At which pressure does the density of HgTe (zinc blende) reach 7.99 g/cm³, within 0.03 g/cm³? Answered by PBE+D3 calculations in CP2K 2026.2. Settings other than 0, 1, 2, 3 and 4 GPa cannot be run.

The first setting, 4 GPa, gives 8.28 g/cm³.

Value too high. Because pressure raises the density, the search moves to 3 GPa. Result: 8.14 g/cm³.

A straight line through the last two runs reaches the target near 1.9 GPa. The nearest available setting is 2 GPa, which gives 7.98 g/cm³.

The target of 7.99 g/cm³ is met within tolerance, so the search stops here.